**Crystals of space group P1 and their effective hole masses: finding a match**

So here's the problem: of 12 crystals of space group P1, which one has an effective hole mass of 1.8 mₑ, to within 0.1 mₑ? We'll compute the effective hole mass one candidate at a time, with r2SCAN in VASP. The table below lists the band gap for every candidate, taken from earlier calculations.

| candidate | band gap (eV) |
|---|---|
| Zn3Cd2HgS6 | 1.655 |
| CdHg5Se6 | 1.068 |
| Cs3P2Br4Cl5 | 2.093 |
| MgZn3Cd4O8 | 0.663 |
| Al2CuAgTe4 | 0.383 |
| ZnCd3Si2Ge2O12 | 2.772 |
| Si3SnSe7S | 2.268 |
| Zn12Te10SeS | 1.688 |
| CdPb3Te2SeS | 0.844 |
| GeSnTeS3 | 1.886 |
| Ga3In3As5P | 0.458 |
| Al3Ga5P4N4 | 0.784 |

Earlier results for crystals of space group P1 show that those with a larger band gap mostly have a larger effective hole mass. That gives us a way to choose the next candidate. For the first run we take Al3Ga5P4N4 and get 0.5 mₑ. The result is below the target, so we pick a crystal with a larger band gap, namely ZnCd3Si2Ge2O12 at 2.772 eV, and get 1.7 mₑ. Since the result is within the tolerance of the target value, this is the crystal we wanted.